Of 10 crystals that contain tungsten, which reaches a maximum zone-centre phonon frequency without LO shift of 205.7 cm⁻¹ (tolerance 30.0 cm⁻¹)? Each candidate is calculated in turn with SevenNet-l3i5 in SevenNet. Earlier calculations give the following volume per atom for the candidates.

```
candidate   structure  volume per atom (Å³)
Hf3WO8           Immm                 12.70
TaWMo2As4       P-6m2                 20.50
Ti2VWSi4         Pmm2                 14.56
TaNbW2Mo2        Amm2                 16.73
In3WMo2O12       C2/m                 12.69
VW2N3             R32                  9.90
WMoO6            Pmm2                 14.57
CrW2N3          P-6m2                  9.78
MnWB8            P2/m                  8.16
TaAl5CuW       P4/mmm                 15.05
```

Guide for the search: in crystals that contain tungsten, earlier results pair a larger volume per atom mostly with a lower maximum zone-centre phonon frequency without LO shift. First candidate: MnWB8, with a maximum zone-centre phonon frequency without LO shift of 933.5 cm⁻¹. Since the value is above the target, TaNbW2Mo2 follows, with its larger volume per atom of 16.73 Å³. It gives 209.7 cm⁻¹. That matches the target within tolerance. The search ends with this crystal.